This part looks for a crystal among 11 crystals that contain germanium whose band gap is 3.323 eV, with a tolerance of 0.100 eV. Candidates are calculated one after the other with PBEsol, using Quantum ESPRESSO 7.5. Earlier calculations give the mean nearest-neighbour distance for every candidate, as shown in the following table.

| candidate | structure | mean nearest-neighbour distance (Å) |
|---|---|---|
| Ta2W2Si5Ge3 | Pm | 2.649 |
| Zr3Ge3N8 | R3 | 1.898 |
| Si2GeC3 | P6_3mc | 1.896 |
| SiGeO4 | P2_12_12 | 1.807 |
| PdRuSiGe | Pmn2_1 | 2.434 |
| HfSi2Ge4SnO16 | C2/m | 1.868 |
| Pd4SiGe | P-6m2 | 2.536 |
| Zn2Ge3 | C2/m | 2.604 |
| Si2GeN4 | spinel | 1.873 |
| HfIn2GeO7 | Cm | 1.888 |
| ZrSi2GeO8 | Imm2 | 1.804 |

Among crystals that contain germanium, the band gap has mostly been found to decrease as the mean nearest-neighbour distance becomes larger in earlier results, so this helped decide which candidate to try next.

1. Si2GeN4 is calculated first, with a result of 3.134 eV.
2. Since the result is below the target, a crystal with a smaller mean nearest-neighbour distance is chosen next. This is SiGeO4, whose mean nearest-neighbour distance is 1.807 Å, and it gives 3.345 eV.

Since this lies within the tolerance, this crystal is the one being searched for.